The question is which of 11 crystals that contain selenium has an extinction coefficient at 589 nm of 0.888, within 0.080. The extinction coefficient at 589 nm is calculated one candidate at a time with r2SCAN in VASP 6.6.1. For each candidate, the band gap is already available from earlier calculations. These values are collected in the following table.

| candidate | structure | band gap (eV) |
|---|---|---|
| InCuSe2 | P-4m2 | 0.00 |
| Ag4TeSe3S2 | Cm | 0.00 |
| GeSe2 | Pbcn | 0.00 |
| HgSe | P6_3/mmc | 0.00 |
| ZnCu2SiSe4 | I-42m | 0.81 |
| Mg3ZnSe2S2 | Cmm2 | 3.01 |
| AlGa3Te2Se2S2 | P1 | 2.21 |
| Cu2SiSe3 | Cc | 0.69 |
| CdCu2SnSe4 | I-42m | 0.00 |
| Mg4SeO3 | Pm-3m | 4.06 |
| Al3GaTe2Se2S2 | P1 | 2.20 |

Among crystals that contain selenium, a larger band gap mostly goes with a lower extinction coefficient at 589 nm. The search uses this rule to choose the next candidate. The first candidate is Al3GaTe2Se2S2. Its extinction coefficient at 589 nm comes out as 0.000. The value is below the target. The next candidate needs a smaller band gap. Cu2SiSe3 has 0.69 eV and gives 0.785. This is too low. A crystal with a smaller band gap is next: InCuSe2, with 0.00 eV. It gives 0.929. This crystal meets the requirement. The search ends after three runs.